## Biaxial strain in the (0001) plane as a control on the elastic constant C33 of AlInAsP (P3m1)

At which biaxial strain in the (0001) plane does the elastic constant C33 of AlInAsP (P3m1) come to 132.45 GPa, within 0.70 GPa? Calculations with PBEsol in Quantum ESPRESSO are used to answer this. Runs are possible at -0.75, 0, +0.75 and +1.5 % only, so the answer has to be one of these settings.

At 0 %, the first run yields 140.92 GPa. Since the value is above the target and a single run gives no direction, a second run follows at +0.75 %, giving 136.36 GPa.

The last two runs, joined by a straight line, point to about +1.39 %. The run is made at +1.5 %, the nearest available setting, with a result of 132.02 GPa. That result lies close enough to 132.45 GPa, so no further run is needed.